# Finding the biaxial strain in the (0001) plane that gives CrMoN2 (P3m1) a prescribed density

At what biaxial strain in the (0001) plane does the density of CrMoN2 (P3m1) come to 8.01 g/cm³? A result within 0.01 g/cm³ is accepted, and each run is made with PET-OMat-S in UPET. The settings at which a calculation may be performed are restricted to -1.5, -1, -0.5 and 0 %.

The first run, at -1 %, gives 8.07 g/cm³. The next setting is fixed by the observation that stretching a crystal usually lowers its density. As the present value is too high, the run is made at 0 %. It gives 7.95 g/cm³. A straight-line estimate from the last two runs gives approximately -0.50 %. The nearest possible setting, -0.5 %, is taken, and a value of 8.01 g/cm³ results. This is within the tolerance, and the search is ended.